### A search over the share of Al replaced by Sc for a target Debye temperature of AlN (wurtzite)

I ask at which share of Al replaced by Sc the Debye temperature of AlN (wurtzite) reaches 699.83 K, within 6.00 K, and answer this with PET-OMAD-S calculations in UPET. Only the settings 0, 25, 50 and 75 % could be computed, so the answer has to be chosen from among them.

A first calculation at 0 % results in 906.22 K.

I began at an extreme of the setting range and obtained a value above the target. That left settings on one side only, and I continued with 25 %, which yielded 715.61 K.

The last step helped but did not go far enough. A run further on, at 75 %, yields 657.53 K.

The last two runs, joined by a straight line, put the target at roughly 39 %. At 50 %, the nearest available setting, I find 701.51 K.

The result agrees with 699.83 K within the tolerance, which concluded the search. In total I made four runs.